At which biaxial strain in the (11-20) plane does the band gap of SiSbAsO7 (P6_3) reach 3.59 eV, within 0.01 eV? I answer this with HSE06@PBE calculations in GPAW. I took crystal structures that had already been relaxed with PBE. For this exercise, runs are possible at 0, +0.8, +1.6 and +2.4 % only.

My first run, at 0 %, gives 3.88 eV. Because the first setting was already the last one available in its direction, a value that is too high leaves me with one side to search. I pick +0.8 % and obtain 3.79 eV. According to a linear estimate from the last two runs, about +2.58 % should hit the target. The nearest available choice is +2.4 %. It yields 3.59 eV. That is within the tolerance, which ends the search.